A crystal with a formation energy of -0.2630 eV/atom, within 0.0600 eV/atom, was sought among 12 crystals of space group Pmmm. The formation energy was calculated for one candidate after another with r2SCAN in the unnamed plane-wave code. Known values of the mean atomic mass for all candidates are listed below.

```
candidate    mean atomic mass (u)
HfTa3Si4                      104
Ti4CN3                         31
CuPd2Sn                        99
TiVSi2                         39
TiSnO4                         38
Cd4Se3S                        90
Fe2Co3Ni2Pt                    75
Ni7Cu4PdSn4                    78
Sn4Se3S                        93
Ti2AlGa                        48
TiAl2NiCu4                     52
NiIr2RuSi8                     64
```

In the search, use was made of earlier results for crystals of space group Pmmm, which show that a higher formation energy is mostly found together with a higher mean atomic mass. A value of -2.5604 eV/atom was obtained for TiSnO4, the first candidate. Too low, so the search moved to a higher mean atomic mass, choosing HfTa3Si4 at 104 u. It gave -0.2769 eV/atom. The tolerance is met, so this is the crystal that was being looked for.